**Searching films that contain mercury for a given ionisation energy**

Among 11 films that contain mercury, we look for one with an ionisation energy of 5.60 eV, to within 0.03 eV. Each candidate is calculated in turn, with r2SCAN in the unnamed plane-wave code. Earlier calculations give us the mean nearest-neighbour distance of every candidate, listed below.

| candidate | crystal structure | film | mean nearest-neighbour distance (Å) |
|---|---|---|---|
| CdHg2Te2Se(11-20) | P3m1 | 9.2 Å | 2.70 |
| HgZnTe2(11-20) | R3m | 11.1 Å | 2.67 |
| CdHgS2(100) | Pna2_1 | 7.2 Å | 2.47 |
| Ag2HgSiTe4(100) | I-42m | 12.6 Å | 2.61 |
| Zn2CdHg2Te5(010) | Imm2 | 6.7 Å | 2.71 |
| Cd2HgSeS2(010) | Cm | 4.1 Å | 2.49 |
| Zn3Hg2S5(11-20) | R3m | 3.9 Å | 2.30 |
| Mg2CdHgTe4(11-20) | P3m1 | 4.6 Å | 2.74 |
| Zn3Hg2Se5(100) | Imm2 | 8.2 Å | 2.45 |
| Cd4HgTe4Se(100) | Imm2 | 4.5 Å | 2.70 |
| Cd3Hg2Se2S3(11-20) | R3m | 4.3 Å | 2.49 |

For films that contain mercury, earlier results suggest a simple rule: a larger mean nearest-neighbour distance mostly means a lower ionisation energy. We follow it here. First up is CdHgS2(100), with an ionisation energy of 5.98 eV. The value is too high. Going to a larger mean nearest-neighbour distance, the next candidate is HgZnTe2(11-20) at 2.67 Å, giving 5.25 eV. A straight line through the last two results puts the target at a mean nearest-neighbour distance of about 2.57 Å. Of those left, Ag2HgSiTe4(100) comes nearest (2.61 Å), and it gives 5.61 eV. Close enough to 5.60 eV. This crystal is the one we were after.